# Which of the crystals that contain tantalum comes closest to a target density of states near the Fermi level

Among 12 crystals that contain tantalum, which one reaches a density of states near the Fermi level of 0.266 states/eV per atom, within 0.009 states/eV per atom? Candidates are calculated one by one with rev-vdW-DF2 in CP2K 2026.2. The crystal structures had been relaxed with r2SCAN before these calculations.

The table lists the known mean atomic mass for each candidate.

```
candidate  structure  mean atomic mass (u)
Ta2NbW5       I4/mmm                171.75
Ta3Si5Ge          C2                 83.99
HfTa3C4         C2/m                 96.17
TaW5            Cmmm                183.36
ZrTaW           Imma                152.00
TaWN2          P-6m2                 98.20
ZrTa2C3         Immm                 81.53
HfTaNb2N4       P3m1                 75.16
TiTa2C3        P-3m1                 74.30
ZrTa3C4         C2/m                 85.26
Ta2CN         Cmc2_1                 96.98
ZrTa2C3        P-3m1                 81.53
```

To pick the next candidate, it helps that earlier results for crystals that contain tantalum show the density of states near the Fermi level mostly rising with the mean atomic mass: a higher mean atomic mass tends to mean a higher density of states near the Fermi level. I began with ZrTa2C3 (Immm) and got a density of states near the Fermi level of 0.291 states/eV per atom. To bring the value down, HfTaNb2N4 is next, as its mean atomic mass is lower (75.16 u). The result is 0.266 states/eV per atom. This crystal matches 0.266 states/eV per atom within tolerance, which ends the search.